# Data on ZrC (NiAs type): mean nearest-neighbour distance versus pressure

The search described below seeks the pressure at which ZrC (NiAs type) has a mean nearest-neighbour distance of 2.333 Å, within 0.002 Å, with every run done with r2SCAN+rVV10+SOC in the unnamed code. Runs are available at 0, 5, 10 and 15 GPa and at no other settings, which means the setting in question can only be one of these.

Starting at 0 GPa, the calculation gives 2.350 Å. It is known that pressure usually brings the atoms closer together. With the current value too high, this pointed the search toward 5 GPa, and the run there gave 2.334 Å. That is close enough to 2.333 Å to fall within the tolerance, and no further runs were needed.